I search for the biaxial strain in the (100) plane that brings the volume per atom of Sr2HfNbO6 (I4/m) to 13.65 Å³ ± 0.02 Å³, calculating with PET-OMat-S in UPET 0.3.1. The settings I can compute are limited to -2.25, -1.5, -0.75 and 0 %.

I start at 0 % and obtain 13.76 Å³.

Result so far: too high. It is known that stretching a crystal usually gives it more volume, which points to -0.75 %. That run gives 13.65 Å³. That is within the tolerance, so the search ends here.